Question: at which pressure does the c-axis product of resistivity and mean free path of HfB2 (P6/mmm) reach 22.65 ×10⁻¹⁶ Ω m², within 0.02 ×10⁻¹⁶ Ω m²? Calculations with PBEsol in VASP answer it. Runs are possible only at 0, 4, 8, 12 and 16 GPa.

A run at 0 GPa opens the search with 22.96 ×10⁻¹⁶ Ω m². The first run uses the setting at one end of the range and gives a value that is too high. Only settings on one side remain, so 8 GPa comes next. It gives 22.83 ×10⁻¹⁶ Ω m². The last two runs, joined by a straight line, point to about 19.1 GPa. The next run, at 16 GPa, the nearest available setting, gives 22.66 ×10⁻¹⁶ Ω m². This meets the target of 22.65 ×10⁻¹⁶ Ω m² within the tolerance, and the search stops.